Search over biaxial strain in the (0001) plane for the density of Bi3Te2S (P-3m1)

Target for Bi3Te2S (P-3m1): density of 8.123 g/cm³, tolerance 0.010 g/cm³. The setting varied is biaxial strain in the (0001) plane. Calculations use PBE+D3(BJ) in the unnamed plane-wave code. Runs are possible only at -2.4, -1.6, -0.8 and 0 %.

First run at 0 % gives 8.098 g/cm³. As stretching a crystal usually lowers its density, a value that is too low calls for a step toward -1.6 %. That run gives 8.205 g/cm³. Target bracketed by -1.6 % and 0 %. At -0.8 %, in between, the result is 8.150 g/cm³. The search ends without a match. The target of 8.123 g/cm³ falls between the results for -0.8 % and 0 %, two neighbouring settings, and both miss the tolerance. 0 % comes closest, with 8.098 g/cm³. Linear interpolation puts the target near -0.38 %.